Among 13 crystals of space group Pm-3m that contain oxygen, which has a transverse speed of sound of 2.454 km/s? We accept a deviation of 0.090 km/s. The transverse speed of sound comes from MACE-MPA-0 calculations in MACE, one candidate at a time. The mean nearest-neighbour distance of every candidate is known from earlier calculations. The table lists them.

| candidate | mean nearest-neighbour distance (Å) |
|---|---|
| Ca3SnO | 2.636 |
| Sr3SnO | 2.794 |
| Ba3SnO | 2.974 |
| NbO | 2.124 |
| Ti4O | 2.223 |
| Ca3MnO4 | 2.381 |
| Mg3CdO4 | 2.221 |
| Ca4SeO3 | 2.616 |
| ZnCd3O4 | 2.342 |
| Ce3ZrO8 | 2.291 |
| Sc3InO | 2.424 |
| Mg3CuO4 | 2.125 |
| Ba4S3O | 3.146 |

For crystals of space group Pm-3m that contain oxygen, earlier results show that a larger mean nearest-neighbour distance mostly goes with a lower transverse speed of sound. This guides the choice.

The first candidate is Ca3SnO. Its transverse speed of sound comes out as 3.480 km/s.

The result exceeds the target, so a larger mean nearest-neighbour distance is needed. Ba4S3O has 3.146 Å and gives 2.422 km/s.

That matches the target of 2.454 km/s. The search ends here.